Among 15 crystals that contain hafnium, we seek one with a formation energy of -1.185 eV/atom (within 0.100 eV/atom). Candidates are calculated singly, with PBEsol in GPAW 26.7.0, until one meets this. The table below gives the mean atomic mass of each candidate, which is known in advance.

| candidate | mean atomic mass (u) |
|---|---|
| HfFeSi (Pnma) | 87.47 |
| ScHf4AlN2 (P-6m2) | 101.74 |
| Zr3HfRu2N6 (P-3m1) | 61.53 |
| Hf2ZnRe (Heusler) | 152.14 |
| HfSi2CO8 (P3) | 31.22 |
| HfTi2CN2 (P-3m1) | 52.37 |
| Zr2HfSiO8 (C2/m) | 43.08 |
| Zr3HfO8 (P-4m2) | 48.35 |
| HfO2 (P4_2/mnm) | 70.16 |
| Zr2HfTi4TaSi8 (Cm) | 59.88 |
| HfTaMoSi6 (P2) | 69.32 |
| SrHfP2 (R-3m) | 82.01 |
| Hf2ZnHgO6 (R3) | 71.89 |
| Hf4Ni4Ge3Sn (P-43m) | 107.11 |
| HfNbPb2O6 (P4/mmm) | 78.18 |

Since earlier results for crystals that contain hafnium show the formation energy mostly to be higher when the mean atomic mass is higher, the candidates are chosen with this in mind.

For the first candidate, Zr2HfSiO8, the formation energy comes out at -3.198 eV/atom. As the result lies below the target, the next choice is ScHf4AlN2, with a higher mean atomic mass of 101.74 u. It gives -1.054 eV/atom. Since the value exceeds the target, the next candidate should have a lower mean atomic mass. This is HfFeSi, at 87.47 u, which yields -0.840 eV/atom. With HfFeSi the value moved in the wrong direction, which shows that mean atomic mass does not decide everything. The search continues. As the result lies above the target, the next choice is HfNbPb2O6, with a lower mean atomic mass of 78.18 u. It gives -2.270 eV/atom. The last two results, taken on a straight line, point to a mean atomic mass of about 85.23 u. We therefore take SrHfP2, whose mean atomic mass of 82.01 u is nearest, and obtain -1.233 eV/atom. That matches the target, -1.185 eV/atom, and the search ends here.